Screening crystals of space group I4/mmm by transverse speed of sound

Which of 11 crystals of space group I4/mmm has a transverse speed of sound of 2.906 km/s, within 0.200 km/s? I calculate the transverse speed of sound with PET-OMat-S in UPET 0.3.1, one candidate at a time. The mean atomic mass of each candidate is already known and is listed below.

| candidate | mean atomic mass (u) |
|---|---|
| YSc2AlN4 | 32.7 |
| Al2Ni5Pt | 67.8 |
| ZrNb2CN2 | 52.8 |
| Ni2Pd | 74.6 |
| Te5Se3 | 109.4 |
| Ti2VCN2 | 31.1 |
| Fe2NiPd5 | 87.8 |
| Zn4NiCu3 | 63.9 |
| VAg8 | 101.5 |
| Ba2Cu3As2O2 | 71.9 |
| HfTi2CN2 | 52.4 |

For crystals of space group I4/mmm, a higher mean atomic mass has mostly gone with a lower transverse speed of sound in earlier results, and this guided my choice.

VAg8 comes first, and its transverse speed of sound is 1.544 km/s. To bring the value up, I pick Ni2Pd, with a lower mean atomic mass (74.6 u), and get 2.692 km/s. A straight line through the last two results puts the target at a mean atomic mass of about 69.6 u. Of the remaining candidates, Al2Ni5Pt comes nearest (67.8 u), and it gives 2.987 km/s. With this result, the search is complete. This is the crystal I was after.